Target: a minimum direct gap of 3.3 eV, within 0.1 eV. Candidates: 10 crystals that contain calcium. Method: LDA in GPAW, one candidate per run.

Each candidate has a formation energy from earlier calculations. These are listed below.

| candidate | structure | formation energy (eV/atom) |
|---|---|---|
| Ca2FeH6 | Fm-3m | −0.75 |
| BaCaHf2O6 | Pm | −3.64 |
| CaScGaC2 | P-4m2 | 0.74 |
| CaBe2As2 | P-3m1 | −0.67 |
| Ca2ZrO4 | I4/mmm | −3.42 |
| CaC2 | P-1 | 0.10 |
| CaLi6Cl8 | Fm-3m | −2.12 |
| CaSnO3 | cubic perovskite | −2.45 |
| Na2Ca3Te4 | P-43m | −1.17 |
| CaZnSbF | P4/nmm | −1.82 |

Previous results on crystals that contain calcium indicate that the minimum direct gap is mostly smaller when the formation energy is higher. This trend directs the search.

1. The search starts with CaZnSbF, which gives 0.3 eV.
2. This is too low, so the next candidate has a lower formation energy: BaCaHf2O6, with −3.64 eV/atom. It gives 3.7 eV.
3. Fitting a straight line to the last two points places the target near a formation energy of −3.43 eV/atom. Ca2ZrO4, with −3.42 eV/atom, is nearest among those left and yields 3.3 eV.

The search ends with this crystal.